### Matching a target electron affinity among films that contain tin

Which of 9 films that contain tin had an electron affinity of 3.561 eV, to within 0.060 eV, was determined by calculating one candidate at a time with LDA in the unnamed code.

Values of the band gap, taken from earlier calculations, were available for all candidates and are listed below.

| candidate | crystal structure | film | band gap (eV) |
|---|---|---|---|
| Sr2HfSnO6(100) | I4/m | 5.6 Å | 3.00 |
| CdSnTe2(11-20) | R-3m | 4.3 Å | 0.72 |
| Si2Ge3Sn(11-20) | P3m1 | 8.0 Å, H-capped | 1.09 |
| MgSnN2(11-20) | R3m | 8.4 Å | 0.17 |
| Si3Ge3Sn2C2(11-20) | R3m | 3.7 Å | 0.21 |
| Si3GeSnC3(11-20) | P3m1 | 6.7 Å | 0.38 |
| MgSnTeS(11-20) | R3m | 10.1 Å | 0.56 |
| SiSn2C(11-20) | R3m | 3.8 Å | 0.27 |
| SnSiO4(010) | Cmmm | 6.4 Å | 1.79 |

For films that contain tin, earlier results showed that the electron affinity was mostly smaller where the band gap was larger. The search made use of this.

1. The first candidate, Si3GeSnC3(11-20), gave an electron affinity of 4.419 eV.
2. Since the value was above the target, the search moved to a larger band gap with Si2Ge3Sn(11-20), at 1.09 eV, which gave 3.549 eV.

This crystal was the one sought, and no further candidates were examined.